Which of 17 crystals that contain tin comes to a formation energy of -2.0613 eV/atom, within 0.0800 eV/atom? Calculations with PBEsol in VASP, made one candidate at a time, answer this.

I list below the mean nearest-neighbour distance of the candidates, as known from earlier calculations.

| candidate | structure | mean nearest-neighbour distance (Å) |
|---|---|---|
| AgAu2Sn | Heusler | 2.894 |
| SnC2O6 | C2 | 1.446 |
| Ni3Ag2Sn2 | Cm | 2.507 |
| SrVSi2Sn2 | Amm2 | 2.727 |
| EuSnSO2 | P4/mmm | 2.312 |
| Cu2PdSn | Pmn2_1 | 2.672 |
| CsSnI2Br | P4/mmm | 3.232 |
| Ge2SnS3 | P3m1 | 2.644 |
| Cu5AuSn4Bi2 | Cm | 2.628 |
| HfSnS4 | Cmmm | 2.498 |
| ZnSnTe2 | R-3m | 2.929 |
| SnSiO4 | Ima2 | 1.722 |
| Ge4SnTe2Se3 | R3m | 2.781 |
| SnPbO3 | I4/mcm | 2.173 |
| CrSnBi2O6 | R3 | 2.101 |
| MgZnSiSnO6 | R3 | 1.872 |
| CsLuSn2O6 | I-42m | 2.185 |

For crystals that contain tin, earlier results indicate that the formation energy is mostly higher where the mean nearest-neighbour distance is larger. I chose the candidates accordingly. A first calculation for CrSnBi2O6 gave -1.4315 eV/atom. This is too high, so I turned to a crystal with a smaller mean nearest-neighbour distance: SnSiO4, whose mean nearest-neighbour distance is 1.722 Å. It gave -2.0454 eV/atom. This crystal is the one that was sought, and the search ended after two runs.